At what pressure does the mean nearest-neighbour distance of LaNbO4 (I4_1/a) reach 1.971 Å, within 0.001 Å? Calculations with PET-MAD-S 1.6 in UPET answer the question. Runs were possible at a fixed set of values, namely 0, 3, 6 and 9 GPa.

The first run, at 6 GPa, gives 1.958 Å. The value stands too low at this point. Because pressure usually brings the atoms closer together, the right move is clear. The search goes to 0 GPa. There it finds 1.971 Å. That is within the tolerance, so the search ends here.